At which biaxial strain in the (010) plane does the volume per atom of FeNi6Pt (Cmcm) come to 11.81 Å³, within 0.02 Å³? Calculations with PET-OMat-S in UPET 0.3.1 answer this. The accessible settings are limited to -0.75, 0, +0.75 and +1.5 %.

The search starts at 0 %, which gives 11.59 Å³. Stretching a crystal usually gives it more volume. With the value too low, this points to +0.75 % as the next setting. Result: 11.70 Å³.

Drawing a straight line through the last two points puts the target near +1.50 %. The run at +1.5 %, the closest available setting, gives 11.81 Å³. The result meets the target of 11.81 Å³ within tolerance. The search ends after three runs.

All runs described above are listed below in the order in which they were made.

| strain (%) | volume per atom (Å³) |
|---|---|
| 0 | 11.59 |
| 0.75 | 11.70 |
| 1.5 | 11.81 |